## Tuning the band gap of LiNbO3 (R-3c) through the pressure

To find the pressure at which LiNbO3 (R-3c) has a band gap of 2.63 eV, within 0.01 eV, a series of PBEsol calculations was run in VASP 6.6.1. Runs can be performed at 0, 1.5, 3, 4.5 and 6 GPa, and at no settings in between.

A first calculation at 0 GPa returns 2.54 eV. The opening run sat at one end of the available settings, and the value it produced was too low. The remaining candidates all lie on one side, so 3 GPa comes next. Its result is 2.60 eV. A linear estimate from the last two results places the target near 4.5 GPa, so the next run is at 4.5 GPa, the closest available setting. It yields 2.63 eV. This meets the target of 2.63 eV within the tolerance, so the search stops after three runs.